For ReWMoS6 (single layer), the strain along the line at right angles to a shortest lattice vector under uniaxial stress is varied until the mean nearest-neighbour distance comes within 0.0008 Å of 2.3926 Å, with each setting calculated in UPET 0.3.1 at the PET-OMat-S level. Calculations can be performed only at -2.4, -1.2, 0, +1.2 and +2.4 %.

A first calculation at 0 % yields 2.4057 Å.

Because stretching a crystal usually moves its atoms apart and the current value is too high, −1.2 % is chosen for the next run. It yields 2.4001 Å.

From a linear estimate based on the last two results, the target is expected near −2.8 %. The closest setting that can be used is −2.4 %, where 2.3930 Å is obtained.

The search therefore ends, the target of 2.3926 Å having been reached within the tolerance after three runs.